The question for HfTi3O8 (Immm) is this: at which share of Ti replaced by Sn does its mean nearest-neighbour distance come to 2.0278 Å, within 0.0100 Å? Calculations with r2SCAN in GPAW will tell us. In answering this, we are restricted to the settings at which a run can be made, namely 0, 33.3, 66.7 and 100 %.

The search opens with a run at 100 %, which gives 2.0598 Å. A value that is too high at an end of the range tells us which way to go, since settings exist on one side only. The next step is 66.7 %, and this run gives 2.0055 Å. The neighbouring settings 66.7 % and 100 % give results on either side of the target of 2.0278 Å, yet neither falls within the tolerance. The closer of the two is 66.7 %, with 2.0055 Å, and a straight line between the two results would reach the target at about 80 %.